Among 10 rubidium-doped crystals, I looked for one with a change in volume per atom of 0.7 %, within 0.1 %, calculating the change in volume per atom with r2SCAN in VASP 6.6.1 for one candidate at a time. The table below lists the distance to the site's neighbours of each candidate, as known from earlier calculations.

| candidate | crystal structure | defect | mean distance to neighbours (Å) |
|---|---|---|---|
| K3NaCr2O8 | P-3m1 | Rb-doped, cell of 28 atoms | 2.6933 |
| KMgH3 | cubic perovskite | Rb-doped, cell of 40 atoms | 2.8553 |
| KHF2 | I4/mcm | Rb-doped, cell of 32 atoms | 2.8242 |
| CsF | rock salt | Rb-doped, cell of 32 atoms | 2.9031 |
| BaAgBi | P6_3/mmc | Rb-doped, cell of 24 atoms | 3.7493 |
| BaCu2S2 | I4/mmm | Rb-doped, cell of 25 atoms | 3.3187 |
| KH | rock salt | Rb-doped, cell of 32 atoms | 2.9069 |
| KMgF3 | cubic perovskite | Rb-doped, cell of 35 atoms | 2.8431 |
| K3TaO8 | I-42m | Rb-doped, cell of 24 atoms | 2.7692 |
| KCuH3 | I4/mcm | Rb-doped, cell of 40 atoms | 2.8946 |

For rubidium-doped crystals, earlier results indicate that the change in volume per atom is mostly smaller where the distance to the site's neighbours is larger. The choice of candidates followed this.

The search began with Rb-doped KMgF3, which gave 0.9 %.

As the value was too high, I moved to Rb-doped KH, whose distance to the site's neighbours of 2.9069 Å is larger. It gave 1.3 %.

Against the rule of thumb, Rb-doped KH took the value away from the target, which shows that the distance to the site's neighbours is not all that counts. The search continued from there. To bring the value down, the next crystal needed a larger distance to the site's neighbours. I took Rb-doped BaCu2S2, with 3.3187 Å, and the result was 0.7 %.

This is the crystal sought. The search took three runs in total.